Choice of strain along [100] under uniaxial stress for a target density in Ga2O3 (C2/m)

The strain along [100] under uniaxial stress at which the density of Ga2O3 (C2/m) equals 5.83 g/cm³, to within 0.01 g/cm³, is found by calculations in VASP 6.6.1 with PBEsol. Only the following settings are available for calculation: 0, +1.2, +2.4 and +3.6 %.

At +3.6 %, the first run yields 5.80 g/cm³.

The current result is too low. It is known that stretching a crystal usually lowers its density. The search therefore moves to +2.4 %, which yields 5.83 g/cm³. This meets the target 5.83 g/cm³ within the tolerance. The search ends, having taken two runs.